# How a crystal with a target band gap is picked out from crystals of three elements

The question is which of 11 crystals of three elements has a band gap of 3.8 eV, within 0.2 eV. It is answered by calculating the band gap of the candidates one by one, with HSE06@PBE in GPAW. The structures were not relaxed in these calculations. They had already been relaxed with PBEsol. The following table lists the mean atomic mass of each candidate, which is already known.

| candidate | structure | mean atomic mass (u) |
|---|---|---|
| CsSnF3 | cubic perovskite | 61.7 |
| NaBeSb | P6_3/mmc | 51.3 |
| KAsF6 | R-3 | 28.5 |
| NaLi7Se4 | P-43m | 32.3 |
| Li5AgCl6 | P-3m1 | 29.6 |
| MoPb2O5 | C2/m | 73.8 |
| MgCdSe2 | I-42d | 73.7 |
| SrAu2O4 | I4_1/a | 77.9 |
| Zn4Te3S | P-43m | 84.5 |
| AlGaSe3 | Cm | 66.7 |
| ZrSiO4 | Imm2 | 30.6 |

The choice of candidates can be guided by earlier results for crystals of three elements. In those, the band gap was mostly smaller when the mean atomic mass was higher.

The search is started with CsSnF3. Its band gap comes out as 2.2 eV.

The result lies below the target. For this reason NaBeSb is taken next, as its mean atomic mass is lower (51.3 u). A value of 1.5 eV is obtained.

With NaBeSb, the search has moved away from the target, contrary to the rule of thumb. Mean atomic mass is thus only a rough guide, and further candidates are tried. A lower mean atomic mass should bring the value up, so KAsF6 is chosen, with 28.5 u. Its result is 7.7 eV.

The value is too high. The next candidate is therefore NaLi7Se4, whose mean atomic mass of 32.3 u is higher, and 3.9 eV is found for it.

This crystal is therefore the one that was looked for, and the search is complete.